Which of 11 crystals that contain titanium has a volume per atom of 10.5 Å³, within 0.2 Å³? The volume per atom is calculated for one candidate at a time with r2SCAN in the unnamed plane-wave code.

The table below lists the mean atomic mass already known for each candidate.

| candidate | mean atomic mass (u) |
|---|---|
| La2Ti2O7 (Cmc2_1) | 44.1 |
| YTiSn (P4/nmm) | 85.2 |
| TiB (I4_1/amd) | 29.3 |
| HfTi2VSi8 (Cm) | 45.8 |
| Ti2PtMo (Heusler) | 96.7 |
| TiNb3C4 (Pm-3m) | 46.8 |
| Zr2TiO6 (Immm) | 36.3 |
| Ti3WC4 (I4/mmm) | 46.9 |
| TiTaNbRu3 (Pmm2) | 104.2 |
| TiMoSi4 (C2/m) | 42.7 |
| LaTiO3 (Pnma) | 47.0 |

Among crystals that contain titanium, a higher mean atomic mass mostly goes with a larger volume per atom, according to earlier results. The search uses this.

First calculated: TiNb3C4, at 11.0 Å³. The value is above the target, so La2Ti2O7 comes next. Its mean atomic mass, 44.1 u, is lower, and its result is 12.7 Å³. The result for La2Ti2O7 moved away from the target, against the rule of thumb. Mean atomic mass alone does not decide the outcome. The search continues. To bring the value down, TiB is taken next, with a lower mean atomic mass of 29.3 u. It gives 10.6 Å³. The target value 10.5 Å³ is met by this crystal, and the search stops.